The question is which share of Ni replaced by Pd brings the formation energy of CoNi3Si8 (Pmmm) to −0.3776 eV/atom, within 0.0040 eV/atom. Each run uses SevenNet-0 in SevenNet. The search is limited to runs at 0, 33.3, 66.7 and 100 %.

A first calculation at 0 % yields −0.4084 eV/atom.

The first run sat at the edge of the settings and fell short. Only one side is left to try. 33.3 % comes next and yields −0.3775 eV/atom. This is within tolerance of the target, −0.3776 eV/atom, and the search ends after two runs.